# Which of the crystals of space group P6/mmm that contain copper came closest to the wanted elastic constant C13

In this example we had 9 crystals of space group P6/mmm that contain copper and wanted to find one with an elastic constant C13 of 55.98 GPa, within 2.00 GPa. We calculated the elastic constant C13 with PBEsol in the unnamed plane-wave code, one candidate at a time. For each candidate, the formation energy was available from earlier calculations, and we gathered these values into the table below.

```
candidate  formation energy (eV/atom)
Nb4Cu3                         0.0140
ThCu2                         -0.1783
LaCu2                         -0.1685
Cu2Mo                          0.2361
TaCu2                          0.0133
Ni3CuSn2                      -0.0466
TiCu2                         -0.1320
Ta4Cu3                         0.0226
Cu3W4                          0.2864
```

From earlier results we knew that, for crystals of space group P6/mmm that contain copper, the elastic constant C13 mostly rose with the formation energy. So when we needed a higher elastic constant C13, we looked at candidates with a higher formation energy.

As the first candidate we took TaCu2. The result was 106.44 GPa. This was too high, so next we chose a crystal with a lower formation energy: LaCu2, whose formation energy is -0.1685 eV/atom. It gave 55.90 GPa. The search was finished. LaCu2 had a value of 55.90 GPa, which met the target of 55.98 GPa, after two runs.